### Shear modulus among crystals of space group P4/mmm

The question was which of 9 crystals of space group P4/mmm had a shear modulus of 46.6 GPa, within 3.0 GPa. The shear modulus was calculated for one candidate at a time with r2SCAN+rVV10 in the unnamed plane-wave code.

The following table lists the mean nearest-neighbour distance of every candidate, as obtained in earlier calculations.

| candidate | mean nearest-neighbour distance (Å) |
|---|---|
| Ca2ZrTiO6 | 2.12 |
| Mg2ZrTiO6 | 2.10 |
| SrHfAl2O6 | 1.97 |
| BaMg4Si3 | 2.77 |
| CaHfAl2O6 | 1.96 |
| Sr2ZrTiO6 | 2.14 |
| MnAl | 2.63 |
| MgHfAl2O6 | 1.94 |
| Mg3ZnO4 | 2.10 |

Earlier results for crystals of space group P4/mmm showed that those with a larger mean nearest-neighbour distance mostly had a lower shear modulus, and this guided the choice of candidates. SrHfAl2O6 was calculated first. Its shear modulus was 151.2 GPa. Too high. The search moved to a larger mean nearest-neighbour distance and chose BaMg4Si3, at 2.77 Å, which gave 48.1 GPa. The target was reached by BaMg4Si3, at 48.1 GPa.